**Searching among films that contain scandium for a target band gap**

Among 8 films that contain scandium, we search for one with a band gap of 1.426 eV within 0.030 eV, calculating each candidate separately with PBEsol in VASP.

Earlier calculations give the following values of mean nearest-neighbour distance for the candidates.

\begin{tabular}{lrrr}
\hline
candidate & crystal structure & film & mean nearest-neighbour distance (Å) \\
\hline
ScAuSi(11-20) & P-6m2 & 6.3 Å & 2.5865 \\
Y2Sc3N5(100) & C2/m & 9.5 Å & 2.1370 \\
Sc2InN3(001) & – & 10 Å, Sc at the surface & 2.1400 \\
LuScPCl(11-20) & R3m & 5.7 Å & 2.5832 \\
Sc3Zr3Al2(111) & – & 10 Å, Zr at the surface & 2.9648 \\
ScAlN2(010) & Pmmn & 4.4 Å & 2.0616 \\
ScAlInN3(11-20) & P3m1 & 9.4 Å & 2.0548 \\
Sc4AlInN6(010) & C2/m & 14.1 Å & 2.1092 \\
\hline
\end{tabular}

The next candidate was chosen using a trend from earlier results for films that contain scandium: a larger mean nearest-neighbour distance mostly goes with a smaller band gap.

1. Y2Sc3N5(100) is calculated first, with a result of 0.303 eV.
2. Since the value is too low, the next candidate is ScAlN2(010), with a smaller mean nearest-neighbour distance of 2.0616 Å. Its result is 1.421 eV.

This crystal is therefore the one the search was looking for.